# Candidates from crystals of space group P3m1 that contain nitrogen with a prescribed mean nearest-neighbour distance

We sought, among 14 crystals of space group P3m1 that contain nitrogen, a crystal with a mean nearest-neighbour distance of 2.078 Å, within 0.020 Å. The mean nearest-neighbour distance was calculated for one candidate at a time with rev-vdW-DF2 in Quantum ESPRESSO.

The candidates and their known mean atomic mass are as follows.

<table>
<tr><th>candidate</th><th>mean atomic mass (u)</th></tr>
<tr><td>P4IN</td><td>44</td></tr>
<tr><td>Ga3B3P2N4</td><td>30</td></tr>
<tr><td>AlB5P2N4</td><td>17</td></tr>
<tr><td>Al3B3As2N4</td><td>27</td></tr>
<tr><td>Ga3B3Sb2N4</td><td>45</td></tr>
<tr><td>GaBPN</td><td>31</td></tr>
<tr><td>As4IN</td><td>73</td></tr>
<tr><td>InBSbN</td><td>65</td></tr>
<tr><td>In2B4PN5</td><td>31</td></tr>
<tr><td>B2PN</td><td>17</td></tr>
<tr><td>InBPN</td><td>43</td></tr>
<tr><td>AlGaB2N4</td><td>22</td></tr>
<tr><td>Ga8P3N5</td><td>45</td></tr>
<tr><td>Ga3B3As2N4</td><td>37</td></tr>
</table>

The choice of the next candidate draws on earlier results for crystals of space group P3m1 that contain nitrogen, in which a higher mean atomic mass was mostly accompanied by a larger mean nearest-neighbour distance.

The calculation for Ga3B3P2N4, the first candidate, gives 1.886 Å.

As the result falls short of the target, we turned to InBPN, whose mean atomic mass is higher (43 u). The calculated value is 2.087 Å.

This is the crystal sought, identified after two runs.